We search 13 crystals that contain silicon for a reflectance at 589 nm of 40.98 % within 2.00 %, running PBEsol in GPAW 26.7.0 for one candidate after another.

Previous calculations provide the band gap of every candidate, as listed below.

```
candidate,structure,band gap (eV)
Mo3Si4Ge2,C2,0.0
ZnSiO3,R3c,3.7
MgSiP2,I-42d,1.1
MgSiO3,Cmcm,4.9
Ca3SiO,Pm-3m,0.0
FeSi2,P4/mmm,0.0
Mo2Si,P-31m,0.0
MgCuAgSiSe4,I-4,0.6
Sr2SiGeO6,P4/mmm,1.1
FeRuSi4,Pmma,0.0
Nb3Si,Pm-3n,0.0
Cu2SiSe3,Cc,0.3
CdCu2SiTe4,I-42m,0.4
```

For crystals that contain silicon, earlier results link a larger band gap to a lower reflectance at 589 nm in most cases. This trend guides which candidate is tried next.

1. The search begins with Cu2SiSe3, whose reflectance at 589 nm is 34.61 %.
2. Since the value is too low, we choose Ca3SiO, whose band gap is smaller at 0.0 eV. The result is 40.76 %.

With this result, the sought crystal is found and the search is complete.